Here we search 12 crystals that contain tellurium for a Debye temperature of 227 K, allowing 4 K. The calculations use SevenNet-0 in SevenNet and treat one candidate at a time. Each candidate comes with a known mean atomic mass, listed here.

| candidate | structure | mean atomic mass (u) |
|---|---|---|
| Sn3TeSe2 | P-3m1 | 106.9 |
| Cd2Pb3Te2Se3 | C2/m | 133.9 |
| Zn2Cd2TeSe3 | P3m1 | 90.0 |
| Ba2GeTe3 | P-3m1 | 121.7 |
| Mn2TeS | C2/m | 67.4 |
| Zn3Te2Se | I-4m2 | 88.4 |
| Be4Te3O | P-43m | 54.4 |
| Ca2WTeO8 | I-4 | 43.3 |
| Zn4TeSe2S | P3m1 | 72.4 |
| InCu2BTe4 | I-4 | 95.4 |
| ZnBe2Cd2Te5 | R3m | 94.6 |
| Sr2WTeO8 | I-4 | 51.2 |

To choose among the candidates, we use a trend seen in earlier results for crystals that contain tellurium: those with a higher mean atomic mass mostly show a lower Debye temperature.

Our starting candidate is Be4Te3O. Its Debye temperature turns out to be 263 K. This is too high, so we turn to a crystal with a higher mean atomic mass: Zn4TeSe2S, whose mean atomic mass is 72.4 u. It gives 229 K. That matches the target of 227 K, so this is the crystal we wanted, and the search is complete after two runs.